## Pressure as a route to a target Fermi velocity in TaN (rock salt)

The pressure is varied until the Fermi velocity of TaN (rock salt) comes to 9.90 ×10⁵ m/s, within 0.01 ×10⁵ m/s. The runs use OFR2 in VASP 6.6.1. The search is limited to the settings 0, 2.5, 5 and 7.5 GPa, since runs are possible there and nowhere else.

Starting at 2.5 GPa, the calculation gives 9.86 ×10⁵ m/s.

This is below the target, and one run cannot tell which way to move. A second run at 7.5 GPa gives 9.99 ×10⁵ m/s.

Drawing a straight line through the last two results puts the target near 4.0 GPa. The next run is at 5 GPa, the nearest setting available, and gives 9.93 ×10⁵ m/s.

Both 2.5 GPa and 5 GPa fall outside the tolerance, although the target of 9.90 ×10⁵ m/s lies between their results. They are neighbours, so no setting remains between them. The nearest result is that of 5 GPa, 9.93 ×10⁵ m/s. A straight line through the two results meets the target near 3.9 GPa.